Calculations with PET-MAD-S 1.6 in UPET 0.3.1 are performed on one candidate at a time to find which of 10 crystals that contain nitrogen has a density of 8.05 g/cm³, within 0.10 g/cm³. The mean atomic mass is already known for each candidate and is listed in the following table.

<table>
<tr><th>candidate</th><th>mean atomic mass (u)</th></tr>
<tr><td>Y2Sc4AlGaN8 (P1)</td><td>35</td></tr>
<tr><td>Ga4As2PN (Pm)</td><td>59</td></tr>
<tr><td>LiScN2F2 (P2_1/c)</td><td>20</td></tr>
<tr><td>YSc2In3N6 (C2/m)</td><td>51</td></tr>
<tr><td>AlGa3As2N2 (Cm)</td><td>52</td></tr>
<tr><td>Ti4NbN5 (I4/m)</td><td>35</td></tr>
<tr><td>ZrNb4C2N3 (R3m)</td><td>53</td></tr>
<tr><td>Si2Ge3SnN8 (C2)</td><td>36</td></tr>
<tr><td>Ta3Nb3C2N (P3)</td><td>96</td></tr>
<tr><td>Ta2Nb5VN8 (P3m1)</td><td>62</td></tr>
</table>

The choice of candidates was guided by earlier results for crystals that contain nitrogen, according to which those with a higher mean atomic mass mostly show a higher density. For Y2Sc4AlGaN8, the first crystal calculated, the density comes out as 5.02 g/cm³. The result lies below the target. Accordingly, Ta2Nb5VN8, whose mean atomic mass of 62 u is higher, is calculated next and gives 8.08 g/cm³. The target of 8.05 g/cm³ is reached within the tolerance, and the search was completed after two runs with this crystal.